For ZrHfGe2O8 (P2), the goal is a density of 6.205 g/cm³ within 0.005 g/cm³, and r2SCAN calculations in VASP are used to find the biaxial strain in the (100) plane that achieves it. Runs were possible at -1, -0.5, 0, +0.5 and +1 % and at no other settings, which limits the question to these points.

At 0 %, the initial run gives 6.164 g/cm³. The value so far was too low. Because stretching a crystal usually lowers its density, the next run used −1 %, which gave 6.218 g/cm³. The results at −1 % and 0 % enclose the target, so −0.5 %, between them, is tried next. It yields 6.191 g/cm³. Although the results for the adjacent settings −1 % and −0.5 % enclose the target of 6.205 g/cm³, both lie outside the tolerance, so the search found no suitable setting. The closest is −1 %, with 6.218 g/cm³, and a straight-line estimate puts the crossing at about −0.76 %.

Each run described in this section appears in the table below, arranged in the order in which it was made.

```
strain (%)  density (g/cm³)
0                     6.164
−1                    6.218
−0.5                  6.191
```